## Finding the share of Br replaced by I that gives CsBr (CsCl type) a chosen transverse speed of sound

The share of Br replaced by I is varied until the transverse speed of sound of CsBr (CsCl type), calculated with PBEsol in VASP, lies within 0.007 km/s of 1.392 km/s. Calculations are available only at 0, 25, 50, 75 and 100 %.

The search starts at 50 %, which gives 1.357 km/s. The result lies below the target, and one run cannot tell which way to move. Trying 25 % gives 1.394 km/s. The search therefore ends, since the result is within the tolerance. Interpolating between the runs gives about 26.4 % for exactly 1.392 km/s.